The aim was to find the strain along [0001] under uniaxial stress at which the uniaxial stress of Al3AsPN (P3m1) reached -1.1 GPa within 0.2 GPa. This was determined from PBE calculations in VASP. The grid of settings comprised -1.5, -0.75, +0.75 and +1.5 % only.

The first run, at +0.75 %, gave 1.3 GPa.

The result was too high. It is known that more stretching needs more tensile stress. The search therefore moved to -0.75 %, and this run gave -1.0 GPa. This agreed with the target of -1.1 GPa within the tolerance, and no more runs were needed after two runs.